Finding the pressure that gives Cr (bcc) a chosen lattice parameter a

We want the lattice parameter a of Cr (bcc) to come to 2.829 Å, within 0.001 Å, and ask which pressure achieves this. The answer comes from CHGNet 0.3.0 calculations in the chgnet package. We can carry out runs at 0, 3, 6 and 9 GPa and at no other settings.

The first run, at 0 GPa, gives 2.858 Å. So far the value is too high. Physics gives a clear hint here: pressure usually shortens the lattice parameters. Following that hint, we move to 6 GPa and obtain 2.836 Å. A straight line through the last two runs reaches the target at about 7.9 GPa. The nearest setting available is 9 GPa, which gives 2.829 Å. This result lies within the tolerance, which completes the search.